### The minimum direct gap of crystals that contain tin: a targeted screening

Among 12 crystals that contain tin, we seek one whose minimum direct gap equals 3.38 eV within 0.10 eV, evaluating the candidates one after another with PW91 in VASP 6.6.1. The calculations start from structures that had already been relaxed with PBEsol.

The mean atomic mass is already known for every candidate and is listed in the table below.

| candidate | structure | mean atomic mass (u) |
|---|---|---|
| Sn3N4 | P31c | 58.9 |
| SnSiO4 | C2/m | 35.1 |
| Si2SnO6 | C222 | 30.1 |
| Ca2SnO4 | Pbam | 37.6 |
| GeSnO4 | P2_1/c | 42.6 |
| Hf3SnO8 | Amm2 | 65.2 |
| Ti2SnPb3O9 | P4/mmm | 65.3 |
| SnSiO4 | P-42_1m | 35.1 |
| SnSiO4 | P2 | 35.1 |
| Zr2AuIrSn2 | R3m | 134.8 |
| SnPb4TeSe4 | R3m | 139.1 |
| Hf3SnPb2O9 | P4/mmm | 80.8 |

For crystals that contain tin, earlier results indicate that the minimum direct gap is mostly smaller where the mean atomic mass is higher, and the search made use of this.

For the first candidate, Hf3SnPb2O9, the calculation gives 2.18 eV. To raise the result, we choose a crystal with a lower mean atomic mass, SnSiO4 (C2/m) at 35.1 u, which gives 2.75 eV. Since the result lies below the target, we turn to a crystal with a lower mean atomic mass, namely Si2SnO6 (30.1 u), which yields 3.36 eV. The search thus ends with this crystal as the one that was sought.